Using PBEsol in GPAW, we look for the strain along [001] under uniaxial stress that brings the band gap of AlGa3As2P2 (Pmm2) to 0.980 eV, within 0.006 eV. Before any of this, the structures had been relaxed with a different method, PBE. Now, runs can be done at -1, 0, +1 and +2 %, but not at any other setting.

The first run is at 0 %, and it comes out at 1.067 eV. That is too high, and from a single run we can't tell which way to move, so the second run goes at +1 %. It gives 1.025 eV. From the last two runs, a straight line suggests about +2.1 %. So +2 % is next, being the nearest we have, and it comes out at 0.977 eV. That is within the tolerance of the target, so the search stops here.